# Finding the biaxial strain in the (100) plane that gives HfTi5N6 (C2/m) a chosen volume per atom

This search asks which biaxial strain in the (100) plane gives HfTi5N6 (C2/m) a volume per atom of 9.776 Å³, with a tolerance of 0.040 Å³. The answer comes from a series of calculations with MACE-MPA-0 in MACE. Only -2.4, -1.2, 0, +1.2 and +2.4 % are available as settings for the runs, and any answer must be chosen from among them.

Our first calculation, at 0 %, yields 9.973 Å³. Since the result so far is too high and since stretching a crystal usually gives it more volume, the sensible next step is -1.2 %. Running it gives 9.800 Å³. The result lies within the tolerance, which means the search is finished. Reaching 9.776 Å³ took two runs.